# Tuning the density of states near the Fermi level of FeCoNi (Imm2) by thickness of a film with (010) faces

The aim was to find the thickness of a film with (010) faces at which FeCoNi (Imm2) attained a density of states near the Fermi level of 1.14 states/eV per atom within 0.01 states/eV per atom. Calculations were performed with PBEsol in Quantum ESPRESSO. Only the settings 3.5, 5.3, 7 and 8.8 Å were available for the calculations.

At 5.3 Å, the initial run resulted in 1.21 states/eV per atom. The first value was too high. To find the direction of change, a run at 7 Å was added, yielding 1.16 states/eV per atom. The previous step moved toward the target without reaching it. A run further along, at 8.8 Å, yielded 1.14 states/eV per atom. This value fell within the tolerance, so the search was concluded after three runs.